**Picking from crystals of space group R-3m that contain nitrogen by mean nearest-neighbour distance**

Goal: which of 11 crystals of space group R-3m that contain nitrogen has a mean nearest-neighbour distance of 2.113 Å, within 0.030 Å? Mean nearest-neighbour distance calculated one candidate at a time, with optB88-vdW in CP2K 2026.2. Mean atomic mass is already known for every candidate. Listed below.

| candidate | mean atomic mass (u) |
|---|---|
| MgCN2 | 16 |
| CaCN2 | 20 |
| ZrMoN2 | 54 |
| ZrRuN2 | 55 |
| ScAlN2 | 25 |
| LuGaN2 | 68 |
| GaAlN2 | 31 |
| Sc6InN7 | 34 |
| ZrWN2 | 76 |
| ZrTiN2 | 42 |
| YGaN2 | 47 |

Among crystals of space group R-3m that contain nitrogen, earlier results link a higher mean atomic mass to a larger mean nearest-neighbour distance in most cases. The choice follows this.

Began with ZrRuN2, which gives 2.205 Å. Over target, so lower mean atomic mass next. Candidate YGaN2, mean atomic mass 47 u. Result: 2.282 Å. Wrong direction with YGaN2, despite its mean atomic mass. Keep searching. Over target, so lower mean atomic mass next. Candidate Sc6InN7, mean atomic mass 34 u. Result: 2.260 Å. The value is too high. With a lower mean atomic mass of 25 u, ScAlN2 is next and gives 2.122 Å. This is the crystal we were looking for. The search ends.